Picking a candidate from crystals that contain antimony with a given refractive index

Out of 13 crystals that contain antimony, the goal is one with a refractive index of 3.253, within 0.050. Candidates are calculated one after another with PBE in VASP. For each candidate, the minimum direct gap is known from earlier work. The table lists them.

```
candidate              minimum direct gap (eV)
PbSbAsO6 (P312)                            2.4
Sr2AlSbO6 (Fm-3m)                          1.9
Tl3SbS3 (R3m)                              1.6
Li3Sb (P6_3/mmc)                           1.8
ZrCoSb (half-Heusler)                      1.7
CsSbH2O4 (P2_1)                            2.8
K2TaSbO6 (Fm-3m)                           2.3
PbSb2O6 (P-31m)                            2.4
BSbO4 (P6_422)                             2.1
TaSbO5 (Pm)                                1.7
CaSb2O6 (P-31m)                            3.0
Al2SbP (Cm)                                0.9
Ag3SbS3 (R3c)                              1.5
```

Earlier results for crystals that contain antimony show that those with a larger minimum direct gap mostly have a lower refractive index. That is a useful guide when choosing the next candidate.

The calculation for Tl3SbS3, the first candidate, gives 2.951. The result is below the target, so I moved to a crystal with a smaller minimum direct gap, namely Ag3SbS3 (1.5 eV). That gives 2.933. That goes against the rule of thumb: Ag3SbS3 is further from the target, so the minimum direct gap alone doesn't decide it. We are below the target, so I chose Al2SbP, which has a smaller minimum direct gap (0.9 eV). The calculation gives 3.229. With 3.229, Al2SbP is close enough to 3.253. The search needed three runs.